Selecting from films with (10-11) faces a crystal of given ionisation energy

Which of 10 films with (10-11) faces has an ionisation energy of 4.96 eV, within 0.10 eV? Calculations with HSE06 in the unnamed plane-wave code answer this, one candidate at a time.

The table below gives the band gap of every candidate, taken from earlier calculations.

| candidate | crystal structure | film | band gap (eV) |
|---|---|---|---|
| MgGeO3(10-11) | R-3 | 12.3 Å | 4.289 |
| TiZnO3(10-11) | R-3 | 4.2 Å | 4.701 |
| Hf2CN4(10-11) | P-3m1 | 8.5 Å | 3.952 |
| Sc6TeO12(10-11) | R-3 | 11.8 Å | 4.734 |
| Si(10-11) | P6_3/mmc | 13.2 Å, H-capped | 1.292 |
| MgZn2N2(10-11) | P-3m1 | 5.1 Å | 1.153 |
| CaSnO3(10-11) | R-3 | 9.1 Å | 3.803 |
| SrTa2O6(10-11) | P-31m | 10.4 Å | 5.991 |
| ZnGeO3(10-11) | R-3 | 12.4 Å | 3.600 |
| ZrGe2O6(10-11) | P-31m | 12.4 Å | 5.022 |

Among films with (10-11) faces, a larger band gap has mostly gone together with a higher ionisation energy in earlier results. The search makes use of this tendency.

Taking Sc6TeO12(10-11) as the first candidate, we obtain an ionisation energy of 7.19 eV.

The value is above the target, and the next candidate is therefore Si(10-11), whose band gap of 1.292 eV is smaller. Its result is 4.89 eV.

With this value inside the tolerance, the crystal in question has been found.